The task: find the thickness of a film with (110) faces at which the density of states near the Fermi level of W (bcc) comes to 0.73 states/eV per atom, within 0.01 states/eV per atom. The runs use revPBE in SIESTA. Each run must use one of the listed settings. These are 4.5, 6.8, 9 and 11.3 Å.

At 4.5 Å, the first run gives 0.92 states/eV per atom.

At the end of the range, the first run gave a value that is too high. That leaves settings on one side only. Next is 6.8 Å, which gives 0.88 states/eV per atom.

Right direction, too short a step. We go on to 9 Å and get 0.73 states/eV per atom.

This is within the tolerance. The search ends.